Problem: for Na2YAuCl6 (Fm-3m), which pressure brings the band gap to 1.75 eV within 0.01 eV? Each trial is a PBE calculation in VASP 6.6.1. Only the settings 0, 2, 4 and 6 GPa can be used for runs.

Start at 0 GPa: the result is 1.85 eV. Since the first run sat at the end of the range and came out too high, the search can move in one direction only. Step: 4 GPa, giving 1.76 eV. This is within the tolerance, and the search stops here, after two runs.